We search for the biaxial strain in the (100) plane that brings the band gap of W2Mo2Te5Se2S (Cm) to 0.661 eV ± 0.020 eV, using r2SCAN+rVV10 in the unnamed code. Runs are restricted to -2.4, -1.2, 0, +1.2 and +2.4 %, with no intermediate settings possible.

We start at −1.2 % and obtain 0.878 eV. The result is above the target. A run at 0 % shows which way to move, giving 0.812 eV.

A straight line through the two latest results crosses the target at roughly +2.7 %. With +2.4 % as the nearest available setting, the run gives 0.464 eV. By a linear estimate, the target lies at about +1.0 %. The next run uses +1.2 %, the nearest available, and gives 0.655 eV. This is within the tolerance, so the search ends after four runs.